Which of the crystals of three elements meets the maximum zone-centre phonon frequency without LO shift requirement

Among 11 crystals of three elements, we look for one whose maximum zone-centre phonon frequency without LO shift equals 720.84 cm⁻¹ within 20.00 cm⁻¹. MACE calculates the maximum zone-centre phonon frequency without LO shift at the MACE-MPA-0+D3(BJ) level for one candidate at a time. The table below lists the bulk modulus of each candidate from earlier calculations.

```
candidate         bulk modulus (GPa)
Al5AgSe8 (F-43m)               76.57
P8TeSe11 (P1)                  19.94
Cd2PbI6 (R3m)                  14.57
ZrSiS (P4/nmm)                161.13
Al3Ga5Se8 (P3m1)               36.77
AlGa4Sb5 (I-4m2)               55.80
Ga4TeSe3 (Cm)                  34.08
Al3InO6 (R3)                  212.01
Hg4Te3Se (R3m)                 39.47
Zn4TeSe3 (Cm)                  59.65
HfTeO4 (Cmmm)                 183.56
```

Earlier results for crystals of three elements show that a higher bulk modulus mostly goes with a higher maximum zone-centre phonon frequency without LO shift. This guides the choice of the next candidate.

The search begins with Cd2PbI6. Its maximum zone-centre phonon frequency without LO shift comes out at 142.96 cm⁻¹.

That is too low, so the next candidate has a higher bulk modulus: Al3InO6, at 212.01 GPa. It gives 713.31 cm⁻¹.

That value meets the target, which identifies this crystal and ends the search.